**Finding the biaxial strain in the (001) plane that gives YNiBi (half-Heusler) a chosen density**

The density of YNiBi (half-Heusler) is to be brought to 8.654 g/cm³, within 0.040 g/cm³, by choosing the biaxial strain in the (001) plane. PET-OMAD-S calculations in UPET are used. The possible settings are -3, -1.5, 0, +1.5 and +3 %. Values between them were not calculated.

The first run, at 0 %, gives 9.073 g/cm³.
The last result was too high. In general, stretching a crystal usually lowers its density. This led to +1.5 % as the next setting, with a result of 8.865 g/cm³.
A linear estimate from the last two runs puts the target near +3.0 %. The closest setting is +3 %, which gives 8.661 g/cm³.
The value is within the tolerance of the target, so the search stopped.